The aim is to find the biaxial strain in the (110) plane at which the band gap of Ca2SiO4 (I4/mmm) comes to 6.382 eV, within 0.006 eV. Calculations with HSE06@PBE in GPAW are used for this. Structural relaxation had been carried out earlier with PBEsol, not with the method of these calculations. Runs may be made at -1, 0, +1 and +2 %. No other settings are possible.

The search begins at +2 %, with a result of 6.338 eV.

Since the first run was made at an extreme setting and returned a value that was too low, the search can continue in one direction only. The next run used +1 % and gave 6.381 eV.

This value meets the tolerance, and no further runs are needed.